**Matching a target density in HfTi3NbN5 (Imm2) through the share of Ti replaced by Zr**

Here the goal is a density of 8.511 g/cm³ for HfTi3NbN5 (Imm2), within 0.060 g/cm³, and the setting to vary is share of Ti replaced by Zr. All runs use PBEsol in Quantum ESPRESSO 7.5. Runs were only possible at 0, 33.3, 66.7 and 100 %, so the answer is limited to those points.

I began at 66.7 % and got 8.639 g/cm³.

That is too high, and one run doesn't show which way to go, so the second run is at 100 %. It gives 8.920 g/cm³.

Wrong direction. Going to the other side, at 33.3 %, gives 8.337 g/cm³.

Since 33.3 % and 66.7 % are adjacent settings and their results straddle 8.511 g/cm³ without either landing within tolerance, there is nothing more to try. The nearest is 66.7 %, giving 8.639 g/cm³. Drawing a straight line between the two gives about 53 %.